**Finding the biaxial strain in the (0001) plane that gives HfSnSe2S2 (P3m1) a chosen band gap**

The aim is to find the biaxial strain in the (0001) plane that gives HfSnSe2S2 (P3m1) a band gap of 0.571 eV, to within 0.020 eV. Runs with r2SCAN+rVV10 in VASP 6.6.1 settle the question. The structures used here come from an earlier relaxation with rev-vdW-DF2. Runs are available only at the following settings: -1, 0, +1 and +2 %.

The search starts at 0 %, which gives 0.527 eV.
The value is below the target, and a single run cannot tell the direction. A second run at +1 % gives 0.616 eV.
The search ends without a match. Settings 0 % and +1 % are neighbours, and the target of 0.571 eV falls between their results, yet both miss the tolerance. The nearer one is 0 %, which gives 0.527 eV. Drawing a straight line between the two results puts 0.571 eV at roughly +0.5 %.